This search asks which strain along [100] under uniaxial stress gives Sc6AlInN8 (Pmmm) a transverse strain of 0.17 %, to within 0.03 %. Each step is a PET-OMat-S+D3(BJ) calculation in UPET 0.3.1. Only the settings -1.5, -0.75, +0.75 and +1.5 % are available for calculation.

We start at -1.5 % and obtain 0.31 %. So far the result is too high, and physics points the way: a crystal that is stretched in one direction usually shrinks across it. The search therefore tries -0.75 % and obtains 0.16 %. That is within the tolerance, so the search stops here.